Which of these 9 films with (0001) faces has an ionisation energy of 5.392 eV, within 0.100 eV? The ionisation energy is calculated for one candidate at a time with PBEsol in SIESTA.

Here is the mean nearest-neighbour distance of each candidate, from earlier calculations.

```
candidate	crystal structure	film	mean nearest-neighbour distance (Å)
Si3N4(0001)	P6_3/m	4.4 Å	1.684
GeO2(0001)	P3_221	9.5 Å	1.763
LaCl3(0001)	P6_3/m	8.8 Å	2.796
CaMg2Bi2(0001)	P-3m1	15.2 Å	2.965
La2O3(0001)	P-3m1	12.1 Å	2.419
Lu2O3(0001)	P-3m1	16.9 Å	2.219
Li2AgP(0001)	P6_3/mmc	3.8 Å	2.526
In2O3(0001)	R-3c	4.9 Å	2.052
Sb(0001)	R-3m	3.7 Å	2.959
```

We can use a trend seen before in films with (0001) faces: a larger mean nearest-neighbour distance mostly comes with a lower ionisation energy. It points to the next candidate.

For CaMg2Bi2(0001), the first candidate, the calculation gives 3.390 eV. That is below the target. A crystal with a smaller mean nearest-neighbour distance should help, so La2O3(0001) (2.419 Å) is next, giving 5.462 eV. This is the crystal we were looking for, so the search stops here.